**Selecting from crystals of two elements by their minimum direct gap**

Here we search among 10 crystals of two elements for one with a minimum direct gap of 0.54 eV, within 0.09 eV. Each candidate is calculated in turn with PW91 in GPAW 26.7.0. All structures used here had first been relaxed with PBEsol.

For every candidate we already know the mean atomic mass, given in the following table.

```
candidate         mean atomic mass (u)
ZrO2 (P2_1/c)                       41
ScF3 (R-3c)                         25
ZnO (rock salt)                     41
TiO2 (P3_121)                       27
MgS (wurtzite)                      28
SnO2 (P6_222)                       50
SiC (wurtzite)                      20
GeTe (R3m)                         100
TiO2 (P4_2/mnm)                     27
BP (zinc blende)                    21
```

Earlier results for crystals of two elements show that those with a higher mean atomic mass mostly have a smaller minimum direct gap, and we use this to guide the choice.

1. TiO2 (P3_121) goes first, with a minimum direct gap of 3.37 eV.
2. Too high, so we move to a higher mean atomic mass and try SnO2 (50 u). Its result is 2.06 eV.
3. To bring the result down, we choose GeTe, whose mean atomic mass is higher at 100 u. The calculation gives 0.55 eV.

With this result inside the tolerance, the search has found its crystal after three runs.